# Searching films with (10-10) faces that contain tin for a target surface energy

The task is to find which of 9 films with (10-10) faces that contain tin has a surface energy of 1.427 J/m², within 0.040 J/m². The surface energy is computed with MACE-MPA-0 in MACE 0.3.16, one candidate at a time. From earlier calculations, the mean nearest-neighbour distance of each candidate is already known:

| candidate | crystal structure | film | mean nearest-neighbour distance (Å) |
|---|---|---|---|
| PbSnS2(10-10) | R-3m | 4.8 Å | 2.6365 |
| NiAuSn2(10-10) | P-3m1 | 10.9 Å | 2.6390 |
| CoSn(10-10) | P6/mmm | 15.3 Å | 2.5663 |
| CuPd3Sn4(10-10) | P-3m1 | 3.6 Å | 2.6383 |
| Sn3Te2Se(10-10) | P-3m1 | 3.8 Å | 2.8997 |
| Sn3Te2S(10-10) | P-3m1 | 11.2 Å | 2.9273 |
| YAuSn(10-10) | P6_3mc | 8.2 Å | 2.8693 |
| Sn3N4(10-10) | P6_3/m | 7.6 Å | 2.0344 |
| Sn3Se2S(10-10) | P-3m1 | 3.6 Å | 2.6993 |

Among films with (10-10) faces that contain tin, a larger mean nearest-neighbour distance has mostly gone with a lower surface energy in earlier results, and this guides which candidate to try next.

First up is NiAuSn2(10-10), with a calculated surface energy of 0.698 J/m².

To bring the value up toward the target, we try a smaller mean nearest-neighbour distance. CoSn(10-10), at 2.5663 Å, gives 1.407 J/m².

That result is within the tolerance, so this crystal is the one sought.